Which of 11 crystals of space group C2/m has a density of 4.493 g/cm³, within 0.100 g/cm³? The candidates were calculated one at a time with LDA in CP2K 2026.2 to answer this.

Each candidate's mean atomic mass, available before the search, appears in the table below.

```
candidate,mean atomic mass (u)
ZrSnSe4,87.64
V2Zn2O7,31.33
TiSnSe2S2,64.77
As2Te2Se,96.80
Pb5Te3Se2,157.67
Zn3Si2GeN6,34.08
Ge3SnO8,38.72
ScAlCu2O4,32.88
Sb2Te2Se,115.54
Bi2Te2Se,150.43
Co2CuBiO4,56.80
```

For crystals of space group C2/m, previous results indicate that the density is mostly higher when the mean atomic mass is higher, and the search made use of this.

The first candidate is ZrSnSe4, whose density comes out as 5.944 g/cm³. The value is too high, which points to a crystal with a lower mean atomic mass, and Ge3SnO8, whose mean atomic mass is 38.72 u, yields 6.626 g/cm³. The result for Ge3SnO8 moved away from the target, against the rule of thumb, so the mean atomic mass is evidently not all that counts. The search goes on. Since the result lies above the target, the next candidate has a lower mean atomic mass. It is V2Zn2O7, at 31.33 u, and it gives 4.476 g/cm³. This crystal meets the target within the tolerance and ends the search.